Matching a chosen lattice parameter a within a set of crystals of space group P-4m2 that contain tin

This search goes through 11 crystals of space group P-4m2 that contain tin looking for a lattice parameter a of 4.298 Å within 0.030 Å. The lattice parameter a of each candidate comes from a separate vdW-DF-cx calculation in SIESTA. The following table gives the mean atomic mass of each candidate, known before the search starts.

```
candidate  mean atomic mass (u)
SiSnC2                    42.70
Si7Sn                     39.41
NbGe2Sn                   89.22
ZrSnO4                    45.66
Si2GeSn                   61.88
HfSn3O8                   55.22
Si3Sn                     50.74
HfSnC2                    80.31
VGe2Sn                    78.73
Ge2SnPb                  117.79
GeSnPb2                  151.44
```

Previous results for crystals of space group P-4m2 that contain tin show lattice parameter a mostly increasing with mean atomic mass, so the candidates are chosen with that in mind.

First up is Si3Sn. The calculation gives a lattice parameter a of 4.063 Å.

Too low, so we pick a candidate with a higher mean atomic mass. VGe2Sn has 78.73 u and gives 4.281 Å.

Since the value is within the tolerance, this is the crystal the search was meant to find.